Finding the thickness of a film with (11-20) faces that sets the electron affinity of GaIn3N4 (R3m)

Target: an electron affinity of 4.580 eV ± 0.030 eV for GaIn3N4 (R3m). Setting varied: thickness of a film with (11-20) faces. Method: PBEsol in SIESTA. Runs are available only at 3.4, 5.2, 6.9 and 8.6 Å.

The first run, at 6.9 Å, gives 4.461 eV. Below target. A second point at 3.4 Å is needed to see the direction and gives 3.990 eV. The direction was wrong. A run at 8.6 Å, on the opposite side, gives 4.566 eV. This meets the target of 4.580 eV within the allowed deviation. No further runs are needed.